Finding the pressure that gives YAlInN3 (Imm2) a chosen density

The density of YAlInN3 (Imm2) is to be brought to 6.420 g/cm³, within 0.020 g/cm³, by choosing the pressure. r2SCAN calculations in VASP 6.6.1 are used. Runs can be made at 0, 4, 8 and 16 GPa only.

The first run, at 0 GPa, gives 6.304 g/cm³. The result so far was too low. Since pressure raises the density, the next run used 8 GPa. It gave 6.554 g/cm³. By a linear estimate, the target lies at about 3.7 GPa. The run is made at 4 GPa, the nearest possible setting. It yields 6.433 g/cm³. This is close enough to the target. The search took three runs in all.